Goal: among 10 crystals of space group R3m that contain oxygen, one with a mean nearest-neighbour distance of 2.12 Å, within 0.01 Å. I run PBEsol in the unnamed plane-wave code on the candidates one after the other. The mean atomic mass is already known for every candidate and is listed below.

```
candidate   mean atomic mass (u)
Ga2O3                       37.5
BaSrNb6O12                  48.7
ZrNbSn2O6                   51.8
K2BrClO6                    29.0
Lu2O3                       79.6
Fe3PO7                      28.2
RbLiTaNbO6                  46.2
Rb2IBrO6                    47.4
BaTa3O6                     77.6
CsLiTaNbO6                  51.0
```

Among crystals of space group R3m that contain oxygen, a higher mean atomic mass has mostly gone with a larger mean nearest-neighbour distance in earlier results, so I let that guide the choice. For Lu2O3, the first candidate, the result is 2.15 Å. To bring the value down I chose BaTa3O6, whose mean atomic mass of 77.6 u is lower. Its result is 2.11 Å. That matches 2.12 Å within tolerance, so I have my crystal.